Search log for P (R-3m): which biaxial strain in the (0001) plane gives a reflectance at 589 nm of 58.50 %, with a tolerance of 0.10 %? Each point is an r2SCAN+rVV10 calculation in VASP 6.6.1. Runs can be done at -3, -2, -1 and 0 % only.

The search starts at 0 %, which gives 59.29 %. With the starting run at the edge of the range and its value too high, all remaining candidates lie on one side. Result for -2 %: 57.55 %. The target should fall at about -0.9 %, going by a straight line through the last two runs. -1 % is the nearest available choice and gives 58.53 %. That is within tolerance, so the search stops here.